Target: a mean nearest-neighbour distance of 1.9077 Å within 0.0040 Å for MgZn4O5 (R3m). Variable: pressure. Calculations: MACE-MPA-0+D3(BJ), MACE. Runs can be made only at 0, 5, 10 and 20 GPa.

At 0 GPa, the first run gives 1.9863 Å. The value so far is too high. Since pressure usually brings the atoms closer together, the next setting is 10 GPa, on the side this indicates. It gives 1.9436 Å.

A straight line through the last two runs reaches the target at about 18.4 GPa. The nearest available setting is 20 GPa, which gives 1.9100 Å. This is close enough to the target, and the search ends here after three runs.